## The band gap of crystals that contain zinc and the search for a match

Which of 13 crystals that contain zinc comes to a band gap of 2.25 eV, within 0.10 eV, is found by calculating the candidates one after another with PBE0@PBE in GPAW. Before these calculations, each structure was relaxed with another method, PBE.

Each candidate comes with a known mean atomic mass, as listed here.

<table>
<tr><th>candidate</th><th>mean atomic mass (u)</th></tr>
<tr><td>MgZnO2 (Pmc2_1)</td><td>30</td></tr>
<tr><td>Zn3HgSeS3 (P3m1)</td><td>71</td></tr>
<tr><td>ZnCd2Se2S (Imm2)</td><td>80</td></tr>
<tr><td>Ba2Zn3PbO6 (C2)</td><td>64</td></tr>
<tr><td>Ba2ZnBiAs (Ima2)</td><td>125</td></tr>
<tr><td>MgZnCd2Se2S2 (Fmm2)</td><td>67</td></tr>
<tr><td>CaZn3O4 (Pm)</td><td>38</td></tr>
<tr><td>MgZn7S8 (P3m1)</td><td>46</td></tr>
<tr><td>Sr2ZnS3 (Pnma)</td><td>56</td></tr>
<tr><td>ZnBe3O4 (Amm2)</td><td>20</td></tr>
<tr><td>Zn2HgS3 (P6_3mc)</td><td>71</td></tr>
<tr><td>ZnCdSeS (Pmm2)</td><td>72</td></tr>
<tr><td>Zn3P2 (Ia-3)</td><td>52</td></tr>
</table>

For crystals that contain zinc, earlier results suggest a useful rule: where the mean atomic mass is higher, the band gap is mostly smaller. This helps decide which candidate to try.

First in line is MgZnO2, with a result of 4.47 eV. To bring the value down toward the target, we take Zn2HgS3, with a higher mean atomic mass of 71 u. Its result is 2.31 eV. This is close enough to the target of 2.25 eV, so this crystal is the one the search was looking for, found after two runs.